The question is at which share of Al replaced by In the formation energy of ScAl3O6 (Cm) equals -2.3795 eV/atom, to within 0.0500 eV/atom. It is answered by PBEsol calculations carried out in VASP. Runs are available only at the following settings: 0, 33.3, 66.7 and 100 %.

Run 1, at 0 %: -3.1540 eV/atom. The initial run, at the outermost available setting, gave a value that is too low. One side of the range is left. 66.7 % is tried next and yields -2.3923 eV/atom. This meets the target within the tolerance, which concludes the search.